### Locating a chosen Fermi velocity among crystals of space group P-6m2

The task is to find, among 12 crystals of space group P-6m2, one whose Fermi velocity is 3.88 ×10⁵ m/s within 0.10 ×10⁵ m/s. Candidates are calculated one by one with WC, using FLEUR. Before these calculations, all structures were relaxed with PBEsol. Each candidate's mean atomic mass is known beforehand and appears in the table below.

| candidate | mean atomic mass (u) |
|---|---|
| ZrHfN2 | 74.4 |
| TiAlW | 86.2 |
| HfMoN2 | 75.6 |
| TiMoN2 | 43.0 |
| TiWN2 | 64.9 |
| Cu3Ru | 72.9 |
| Ag2AuSn | 132.9 |
| NiCu3 | 62.3 |
| Fe2GeP | 53.8 |
| CrFe3 | 54.9 |
| MgCuSe2 | 61.4 |
| ZrMoN2 | 53.8 |

Within crystals of space group P-6m2, earlier results show the Fermi velocity mostly rising as the mean atomic mass does, so that a higher mean atomic mass points to a higher Fermi velocity. This guides the selection.

The search starts with TiAlW. Its Fermi velocity is 5.07 ×10⁵ m/s.

This is too high, so a crystal with a lower mean atomic mass comes next: Cu3Ru, with 72.9 u. It gives 4.45 ×10⁵ m/s.

A straight line through the last two results puts the target at a mean atomic mass of about 60.7 u. Of the crystals left, MgCuSe2 comes nearest, at 61.4 u, and gives 3.83 ×10⁵ m/s.

This crystal is the one sought, and the search ends after three runs.